Problem: at which pressure does the lattice parameter c of Co2Ni2As3P (Pmm2) reach 5.8889 Å, within 0.0080 Å? I answer this with PBEsol calculations in VASP 6.6.1. The settings available to me are 0, 5, 10, 15 and 20 GPa, and nothing in between.

My first calculation is at 15 GPa, and the result is 5.9104 Å.

With the value too high, I use the fact that pressure usually shortens the lattice parameters and pick 20 GPa next. This gives 5.8694 Å. Since 15 GPa and 20 GPa are adjacent settings whose results straddle the target of 5.8889 Å, and both fall outside the tolerance, no setting succeeds. I report 20 GPa as the closest, with 5.8694 Å, and an interpolated estimate of about 17.6 GPa.